Tuning the volume per atom of Si3Ge5 (P3m1) through the strain along [11-20] under uniaxial stress

This section searches for the strain along [11-20] under uniaxial stress at which Si3Ge5 (P3m1) has a volume per atom of 21.41 Å³, within 0.01 Å³. The runs use Tersoff in LAMMPS. The data set covers -2.4, -1.6, -0.8 and 0 % and no intermediate settings.

At 0 %, the starting run gives 21.60 Å³. It is known that stretching a crystal usually gives it more volume. With the current value too high, the next setting is -0.8 %, and it gives 21.51 Å³.

Drawing a straight line through the last two results puts the target near -1.69 %. The closest setting on offer, -1.6 %, gives 21.41 Å³. That result is close enough to 21.41 Å³, and the search stops after three runs.

For reference, the runs described above appear in the following table in the sequence in which they were performed.

| strain (%) | volume per atom (Å³) |
|---|---|
| 0 | 21.60 |
| -0.8 | 21.51 |
| -1.6 | 21.41 |